# AlCuSe2 (I-42d): setting the density through the choice of biaxial strain in the (100) plane

The aim was a density of 4.827 g/cm³ for AlCuSe2 (I-42d), to within 0.007 g/cm³, by adjusting the biaxial strain in the (100) plane. The calculations used PBEsol in the unnamed plane-wave code. Please keep in mind that only -2, -1, 0, +1 and +2 % can be computed. Intermediate settings are not accessible.

At -2 %, the calculation gives 4.927 g/cm³. At this point the result is too high. It is known that stretching a crystal usually lowers its density, so the search moves to -1 %. This gives 4.887 g/cm³. Since the previous step helped but did not suffice, 0 % was tried next and gave 4.848 g/cm³. Linearly, the target would be reached at about +0.5 %. The nearest setting available is +1 %, and it yields 4.813 g/cm³. The target of 4.827 g/cm³ falls between the results obtained at the neighbouring settings 0 % and +1 %. Neither is within the tolerance, so no setting is found. The closest result is the one for +1 %, namely 4.813 g/cm³. A linear estimate between the two points gives about +0.6 %.